### Tuning the mean nearest-neighbour distance of SiC (zinc blende) by biaxial strain in the (110) plane

We seek the biaxial strain in the (110) plane for which the mean nearest-neighbour distance of SiC (zinc blende) equals 1.8559 Å within 0.0020 Å. The calculations are done with r2SCAN+D3(BJ) using VASP. Calculations could be carried out at -2.25, -1.5, -0.75 and 0 % and at no other settings.

The first run, at -0.75 %, gives 1.8680 Å. The result so far is too high. It is known that stretching a crystal usually moves its atoms apart. The next run therefore uses -2.25 %. It gives 1.8456 Å. A straight line through the last two runs reaches the target at about -1.56 %. The nearest available setting is -1.5 %. It gives 1.8566 Å. This is close enough to the target value of 1.8559 Å. The search therefore ends.